The task was to find, by calculation with PBE in VASP 6.6.1, the biaxial strain in the (100) plane at which Ni2Ge (Pnma) has a density of 8.74 g/cm³ within 0.01 g/cm³. Keep in mind that we can run it at -1, -0.5, 0, +0.5 and +1 %, and at no other setting.

Starting at -1 %, the result was 8.80 g/cm³. The value so far is too high. Since stretching a crystal usually lowers its density, the next setting belongs on the side that corrects this, so I tried 0 %, which gives 8.77 g/cm³. A straight line through the last two runs reaches the target at about +1.00 %. The nearest setting available is +1 %, which gave 8.71 g/cm³. Going by a straight line through the last two points, the target should be reached near +0.50 %. The nearest available setting, +0.5 %, gave 8.74 g/cm³. This result is close enough to 8.74 g/cm³, so no further runs are needed. The search took four runs in total.

The runs described so far are listed below in the order they were made.

| strain (%) | density (g/cm³) |
|---|---|
| -1 | 8.80 |
| 0 | 8.77 |
| 1 | 8.71 |
| 0.5 | 8.74 |